I searched 11 films that contain niobium for a density of states near the Fermi level of 0.31 states/eV per atom within 0.02 states/eV per atom. The density of states near the Fermi level of each candidate was computed individually with PBEsol in VASP.

The table below lists the mean nearest-neighbour distance of each candidate, taken from earlier calculations.

\begin{tabular}{lrrr}
\hline
candidate & crystal structure & film & mean nearest-neighbour distance (Å) \\
\hline
Zr2NbN3(10-10) & P-3m1 & 11.0 Å & 2.14 \\
Ta2NbN3(010) & Amm2 & 7.3 Å & 2.13 \\
Ta6Nb3C2N7(10-10) & – & 14 Å, C at the surface & 2.06 \\
NbC(001) & rock salt & 11.1 Å & 2.17 \\
NbReSi(10-10) & P-62m & 17.7 Å & 2.51 \\
NbWMo(11-20) & P3m1 & 6.7 Å & 2.68 \\
ZrTaNbP3(10-10) & – & 10 Å, Zr at the surface & 2.53 \\
TiNbRu2(110) & Heusler & 8.7 Å & 2.60 \\
NbPt2(010) & Immm & 4.0 Å & 2.66 \\
ZrNb(001) & P2\_1/m & 17.0 Å & 2.79 \\
NbWC(11-20) & P3m1 & 4.6 Å & 2.07 \\
\hline
\end{tabular}

Earlier results show a tendency among films that contain niobium: a larger mean nearest-neighbour distance mostly goes with a higher density of states near the Fermi level. This served as a guide for the choice. A first calculation for TiNbRu2(110) gave 0.72 states/eV per atom. To bring the value down, I chose NbC(001), whose mean nearest-neighbour distance is smaller at 2.17 Å. Its result was 0.36 states/eV per atom. A straight line through the last two results put the target at a mean nearest-neighbour distance of about 2.11 Å. Of the remaining candidates, Ta2NbN3(010) came nearest (2.13 Å) and gave 0.54 states/eV per atom. Contrary to the rule, Ta2NbN3(010) took the value further from the target, which shows that the mean nearest-neighbour distance alone does not decide. As the result was above the target, the next candidate needed a smaller mean nearest-neighbour distance. Ta6Nb3C2N7(10-10), with 2.06 Å, gave 0.32 states/eV per atom. With this result inside the tolerance, this crystal is the one sought, found after four runs.